## Picking a candidate from crystals of space group R-3m by Debye temperature

The question is which of 10 crystals of space group R-3m has a Debye temperature of 119.02 K, within 6.00 K. We calculate the Debye temperature one candidate at a time with PBE+D3 in CP2K. The volume per atom for each candidate is already known from earlier calculations:

```
candidate   volume per atom (Å³)
LiSbSe2                    23.11
CsRbBr2                    48.11
LiSbTe2                    28.18
P2Se3                      21.14
LiSbS2                     20.33
Lu2BiAs                    25.98
LiAgH2                     10.27
CsRbCl2                    41.92
Sr2Zn4InTl                 23.28
CsRbH2                     29.89
```

Earlier work on crystals of space group R-3m gives a useful rule of thumb: larger volume per atom, mostly lower Debye temperature. That is what steers the next pick.

First up is LiSbSe2, with a Debye temperature of 267.60 K. That is too high, so we move to a crystal with a larger volume per atom: CsRbBr2, at 48.11 Å³. It gives 118.59 K. That matches the target of 119.02 K, and the search ends with this crystal.